## The biaxial strain in the (010) plane at which Rb2TeO3 (C2/m) attains a specified volume per atom

The aim is to find the biaxial strain in the (010) plane at which Rb2TeO3 (C2/m) attains a volume per atom of 23.359 Å³ (tolerance 0.060 Å³). Calculations with PET-OMAD-S in UPET are used to answer this. Results can be obtained at -2, -1, 0, +1 and +2 %. Intermediate or additional settings are not available.

The search begins at +1 %, which gives 23.705 Å³.

At this stage the result is too high. It is known that stretching a crystal usually gives it more volume. The search therefore moves to 0 %, where the value is 23.385 Å³. The value is sufficiently close to the target of 23.359 Å³, and the search is complete after two runs.